## Searching crystals of space group R3m that contain tellurium for a target band gap

Target: band gap of 0.298 eV ± 0.040 eV among 13 crystals of space group R3m that contain tellurium. Candidates are calculated one by one with SCAN in VASP 6.6.1. Geometry relaxation was done separately, with PBEsol. Already available for all candidates is the mean atomic mass:

\begin{tabular}{lr}
\hline
candidate & mean atomic mass (u) \\
\hline
MgPbTeSe & 109.5 \\
ZnHgTeSe & 118.1 \\
CuBiTeSe & 119.8 \\
Cd5Te3Se2 & 110.3 \\
SnPbTeS & 121.4 \\
MgZn4Te2Se3 & 77.8 \\
MgCd4Te2Se3 & 96.6 \\
GeSnTe2 & 111.6 \\
BiTe3 & 147.9 \\
ZnCdTeSe & 96.1 \\
MgHg4Te2Se3 & 131.9 \\
GaAgTeS & 84.3 \\
Hg5Te3Se2 & 154.4 \\
\hline
\end{tabular}

Earlier results for crystals of space group R3m that contain tellurium show that those with a higher mean atomic mass mostly have a smaller band gap. This guides the choice of the next candidate. Starting with Cd5Te3Se2: 0.559 eV. Too high, so a crystal with a higher mean atomic mass is next: SnPbTeS (mean atomic mass 121.4 u). It gives 0.207 eV. From the last two results on a straight line, the target lies at about 118.5 u in mean atomic mass. The run on ZnHgTeSe (118.1 u) gives 0.000 eV. ZnHgTeSe went the wrong way despite its mean atomic mass, so the mean atomic mass alone does not decide. Continuing. To bring the value up, GeSnTe2 is chosen for its lower mean atomic mass (111.6 u). Result: 0.274 eV. That is within the tolerance around the target of 0.298 eV, so this crystal is the answer. The search took four runs.